The task is to find which of 14 crystals that contain niobium has a density of states near the Fermi level of 0.588 states/eV per atom, within 0.030 states/eV per atom. For this, the density of states near the Fermi level of one candidate after another is calculated with PBE, using SIESTA 5.4.2. The structures were not relaxed in these calculations. They had already been relaxed with LDA.

The following table lists the mean atomic mass of each candidate, which is already known.

```
candidate  structure  mean atomic mass (u)
Ti3NbC4         R-3m                    36
NbMo        I4_1/amd                    94
TaNb2PbO6       Amm2                    67
NbWB2           Amm2                    75
Sr2LaNbO6     P4/mmm                    50
Nb2Cr2CN        P4mm                    53
NbW5            Cmmm                   169
HfTiNbN3        P3m1                    60
Ta3Nb3C4        P3m1                    87
NbSiC2        P6_3mc                    36
NbRe5           Cmmm                   171
NbMnGe         P-62m                    73
Sr2TiNbO6     P4/mmm                    41
Hf4Nb          P-3m1                   161
```

For crystals that contain niobium, the mean atomic mass and the density of states near the Fermi level have mostly risen together in earlier results: a higher mean atomic mass went with a higher density of states near the Fermi level. The next candidate is chosen on this basis. To begin with, the density of states near the Fermi level of Nb2Cr2CN is calculated. It is 0.393 states/eV per atom. The value is too low. The next candidate is therefore NbMo, whose mean atomic mass of 94 u is higher, and 0.594 states/eV per atom is found for it. So the answer is NbMo: its result of 0.594 states/eV per atom meets the target.